This search concerns Ge (P4_32_12). We want its electron affinity to come to 3.71 eV, within 0.04 eV, by choosing the thickness of a hydrogen-capped film with (001) faces. Each setting is calculated with PBEsol in SIESTA 5.4.2. The crystal structures were relaxed beforehand with PBE. The runs are limited to 3.6, 5.4, 7.2 and 9 Å.

At 7.2 Å, the first run gives 3.60 eV. We are below the target. With one run, the trend is unknown. The next run is at 3.6 Å and gives 2.85 eV.

The last step went the wrong way. So the next run is at 9 Å, on the other side. It gives 3.69 eV. This value is close enough to the target. No further runs are needed.